Here we search 9 crystals of space group C2/m for a degree of spin polarisation near the Fermi level of 54.6 %, to within 2.0 %. Each candidate is calculated in turn with optB86b-vdW, using VASP 6.6.1. The geometries come from an earlier relaxation with PBEsol.

Already known for all candidates is the mean atomic mass, listed below.

<table>
<tr><th>candidate</th><th>mean atomic mass (u)</th></tr>
<tr><td>FePd</td><td>81</td></tr>
<tr><td>Co4Pd3</td><td>79</td></tr>
<tr><td>FeNi</td><td>57</td></tr>
<tr><td>Ti3CrN4</td><td>31</td></tr>
<tr><td>ZrVCo4Si4</td><td>49</td></tr>
<tr><td>Hf3CrN4</td><td>80</td></tr>
<tr><td>Nb3CrN4</td><td>48</td></tr>
<tr><td>Mn2Fe2Co</td><td>56</td></tr>
<tr><td>Mn3Ga2Fe3</td><td>59</td></tr>
</table>

Among crystals of space group C2/m, a higher mean atomic mass has mostly gone with a higher degree of spin polarisation near the Fermi level in earlier results. That is used here to pick candidates.

The first candidate is FePd, with a degree of spin polarisation near the Fermi level of 60.4 %. Above target. Next is Co4Pd3, chosen for its lower mean atomic mass (79 u), and it gives 70.1 %. The value for Co4Pd3 drifted away from the target despite its mean atomic mass. So mean atomic mass is not all that matters, and the search carries on. To lower the result, a crystal with a lower mean atomic mass is selected: FeNi (57 u). Its calculation yields 54.8 %. That matches 54.6 % closely enough, so this crystal is the one.